Our task concerns Ga8Te2Se3S3 (P3m1). We look for the share of Ga replaced by Al at which its lattice parameter a is 3.7704 Å, within 0.0020 Å. The calculations use PBE+D3(BJ) and run in GPAW 26.7.0. Only the following settings can be chosen for a run: 0, 37.5, 62.5, 75 and 100 %.

Our starting point is 75 %. There the calculation gives 3.7629 Å.

The value falls short of the target. To learn which way to go, we need another point. At 100 % we obtain 3.7488 Å.

A straight line through the two latest points crosses the target at roughly 62 %. So we go to 62.5 %, the nearest setting. This gives 3.7711 Å.

That is what we wanted. The target of 3.7704 Å is reached within the tolerance, and the search ends after three runs.